## Searching among crystals of three elements for a given refractive index

This search runs through 12 crystals of three elements to find a refractive index of 2.122, allowing 0.040. Calculations with PBEsol in the unnamed plane-wave code are done for one crystal at a time. The band gap of each candidate is known from earlier calculations and is listed below.

```
candidate,band gap (eV)
Hf3SnO8 (P-4m2),2.6
Ba3P2O8 (R-3m),5.3
MgZnF4 (I4_1md),4.6
Zr5HfN8 (I-4),1.4
Zn5Cd2S7 (R3m),1.4
Si3SnO8 (Immm),3.6
GeSn3S8 (C2),1.9
Cs2PtCl4 (P4/mmm),2.1
GeSiC2 (P3m1),2.2
Zr2SN2 (P6_3/mmc),0.5
WTeO6 (R-3),1.9
HfTiO4 (I-4m2),2.3
```

Earlier results for crystals of three elements show that those with a larger band gap mostly have a lower refractive index. This guides the choice.

The calculation for GeSn3S8, the first candidate, yields 2.439.

This is too high, so a crystal with a larger band gap is next: HfTiO4, with 2.3 eV. It gives 2.328.

A straight line through the two most recent points reaches the target at a band gap of roughly 3.0 eV. The nearest candidate left is Hf3SnO8, at 2.6 eV, and its result is 2.288.

The last two results, taken on a straight line, point to a band gap near 3.8 eV. The next candidate is therefore Si3SnO8, at 3.6 eV, which gives 1.942.

The search yields no result. By the rule of the search and the values obtained so far, the required band gap is between 2.6 eV and 3.6 eV. The candidates not yet tried all fall outside this range. The closest value, 2.288, belongs to Hf3SnO8.